Calculations with PBEsol+D3(BJ) in SIESTA 5.4.2 determine the share of Ga replaced by Al at which the lattice parameter a of Ga2InN3 (Cm) comes to 11.903 Å, within 0.010 Å. Runs are available only at 0, 25, 50, 75 and 100 %.

The first run, at 100 %, gives 11.823 Å. With the extreme setting, the first result was too low. The search therefore continued on the one remaining side with 50 %, which gave 11.980 Å. A linear estimate from the last two results puts the target near 75 %. The closest setting is 75 %, which gives 11.906 Å. This lies within the tolerance of the target, so the search ends.